At which share of B replaced by Al does the lattice parameter a of BN (single layer) reach 2.8176 Å, within 0.0200 Å? I answer this with PBE+D3 calculations in SIESTA. Calculations can be run at 0, 25, 50 and 75 %, but not at values in between or beyond these.

The first run, at 25 %, gives 2.6914 Å.

That is too low, and one run does not tell me which way to go, so I make a second run at 75 %. It gives 2.9929 Å.

A straight line through the last two runs reaches the target at about 46 %. The nearest available setting is 50 %, which gives 2.8284 Å.

The value is within the tolerance, which completes the search in three runs.